Search of crystals of space group Cm for a wanted formation energy

It was to be found which of 15 crystals of space group Cm reaches a formation energy of -0.456 eV/atom, within 0.100 eV/atom. For this, the candidates were calculated one at a time with SevenNet-l3i5, using SevenNet 0.13.0.

The table below gives the volume per atom for each candidate, as obtained in earlier calculations.

| candidate | volume per atom (Å³) |
|---|---|
| Cd2FeAgTe4 | 33.68 |
| Mg2TiSn3O10 | 13.07 |
| Bi2TeC | 24.96 |
| Al5CoCu | 14.31 |
| Y2TaPO8 | 11.88 |
| Al3Co2Ag2 | 15.11 |
| Sc3Zn2GaO8 | 12.12 |
| TaV3P4 | 14.27 |
| AlGa3In2N6 | 12.91 |
| Mg2Cd3Te4Se | 34.13 |
| ScBiO3 | 14.37 |
| Cd3HgTe2S2 | 31.18 |
| Rb6ScAlO6 | 21.56 |
| NaLiY2Te4 | 30.70 |
| Al5GaPN5 | 12.04 |

Among crystals of space group Cm, earlier results indicate that the formation energy is mostly higher where the volume per atom is larger. This served as a guide in the search. First, Cd2FeAgTe4 was calculated, with a result of -0.191 eV/atom. Too high a result was obtained, and the next candidate, Cd3HgTe2S2, was picked for its smaller volume per atom of 31.18 Å³. Its result is -0.407 eV/atom. The target of -0.456 eV/atom is met within the tolerance, so this crystal is the one that was sought.